The question for V2GaC (P6_3/mmc) is at which biaxial strain in the (0001) plane its volume per atom reaches 11.69 Å³, within 0.02 Å³. I am answering it with HSE12 calculations in the unnamed plane-wave code. My runs are restricted to -1, 0, +1 and +2 %.

At 0 % I get 11.49 Å³. The value so far was too low. Since stretching a crystal usually gives it more volume, I moved to +2 %, on the side this points to, and obtained 11.77 Å³. Fitting a line to the last two runs puts the target at about +1.4 %, so I went to +1 % as the nearest setting. It gives 11.65 Å³. I end this search without a setting that fits. The results for the neighbouring settings +1 % and +2 % lie on either side of 11.69 Å³, yet both fall outside the tolerance. I report +1 % as the closest, with 11.65 Å³, and note that a straight line between the two results would reach the target at about +1.3 %.

The table below lists all the runs I have described so far, in the order I made them.

```
strain (%)	volume per atom (Å³)
0	11.49
2	11.77
1	11.65
```